Finding a crystal with a given mean nearest-neighbour distance among crystals of space group I4_1/amd that contain sulfur

In this example we search among 10 crystals of space group I4_1/amd that contain sulfur. The goal is a mean nearest-neighbour distance of 2.8157 Å, within 0.0200 Å. We run PET-OMat-S calculations in UPET, one candidate after another.

Each candidate has a known mean atomic mass. The following table lists them.

\begin{tabular}{lr}
\hline
candidate & mean atomic mass (u) \\
\hline
ZrSiS4 & 41.26 \\
SrAg2S2 & 73.50 \\
AgBiS2 & 95.24 \\
CaTi2S4 & 37.72 \\
LuAgS2 & 86.74 \\
NaBiS2 & 74.02 \\
CaFe2S4 & 40.00 \\
AgSbS2 & 73.44 \\
HfSiS4 & 55.80 \\
TiSiS4 & 34.03 \\
\hline
\end{tabular}

Here is a useful pattern from earlier results. Among crystals of space group I4_1/amd that contain sulfur, the mean nearest-neighbour distance is mostly larger when the mean atomic mass is higher. This guides the search.

The search starts at HfSiS4. There the mean nearest-neighbour distance is 2.2174 Å. This falls short of the target. Next we look for a higher mean atomic mass. We take AgBiS2, whose mean atomic mass is 95.24 u. It yields 2.8173 Å. With 2.8173 Å, AgBiS2 is within the tolerance. So AgBiS2 is our result. The search needed two runs.